It is to be found which of 10 crystals of space group R-3m that contain oxygen reaches a band gap of 1.40 eV to within 0.10 eV. For this, PBEsol calculations in Quantum ESPRESSO 7.5 are run on one candidate at a time.

Values of formation energy from earlier calculations are given below for each candidate.

| candidate | formation energy (eV/atom) |
|---|---|
| Li3Ni3AgO8 | -0.9863 |
| Ba3As2O8 | -2.3092 |
| Ba2Al2HgO6 | -2.1702 |
| MgRe4O8 | -1.4381 |
| AuPO2 | -0.3381 |
| Mg2AlGa3O8 | -2.4238 |
| ScIn3Cd2O8 | -1.8557 |
| Al2CO | -1.2939 |
| MgTc4O8 | -1.5335 |
| Li2Ni3SbO8 | -1.2943 |

Earlier results for crystals of space group R-3m that contain oxygen show that those with a higher formation energy mostly have a smaller band gap. This trend is used to guide the choice of candidates. A first calculation was made for MgRe4O8, giving 0.00 eV. The value is too low. The search moves to a lower formation energy. For ScIn3Cd2O8, with -1.8557 eV/atom, the result is 1.39 eV. The result matches the target, 1.40 eV, and this crystal is accepted. The search is completed after two runs.